The strain along [010] under uniaxial stress at which Ba4TiRuO8 (Cmmm) reaches a target mean nearest-neighbour distance

We ask at which strain along [010] under uniaxial stress the mean nearest-neighbour distance of Ba4TiRuO8 (Cmmm) reaches 2.2227 Å, within 0.0010 Å. We answer this with MACE-MPA-0 calculations in MACE. Calculations are available only at -1.5, -1, -0.5 and 0 %.

Our first run uses 0 % and returns 2.2358 Å. The result to date is too high. The next step follows from the fact that stretching a crystal usually moves its atoms apart. Setting -1 % gives 2.2222 Å. This agrees with the target within the tolerance, and the search ends. Between the runs, interpolation gives about -0.963 % for exactly 2.2227 Å.